I search for the biaxial strain in the (001) plane that gives InCuAg (Cm) a density of 9.573 g/cm³, within 0.004 g/cm³. The runs use PBEsol in the unnamed plane-wave code. The available runs cover 0, +1, +2 and +3 %, with nothing in between.

I start at 0 % and get 9.663 g/cm³. So far the value comes out too high. I choose +1 % next because stretching a crystal usually lowers its density, and it gives 9.621 g/cm³. A straight line through the last two runs reaches the target at about +2.1 %. The nearest setting available is +2 %, and it gives 9.608 g/cm³. The last step goes the right way but not far enough, so I move on to +3 %. It gives 9.575 g/cm³. It falls within the tolerance, which ends the search after four runs.